This search determines the strain along [010] under uniaxial stress that gives LaLuF6 (P2/m) a minimum direct gap of 6.44 eV within 0.01 eV. Each run is a PBEsol calculation in GPAW. All structures had previously been relaxed with PBE. No runs can be made at settings other than 0, +0.8, +1.6 and +2.4 %.

The search begins at 0 %, which gives 6.36 eV. Starting from an extreme setting gave a value that is too low. That leaves settings on one side only, and the next run, with +0.8 %, gives 6.39 eV.

A linear estimate based on the last two runs gives roughly +2.13 %. The next run uses +2.4 %, nearest to that, and yields 6.44 eV. This is within the tolerance, and the search ends here.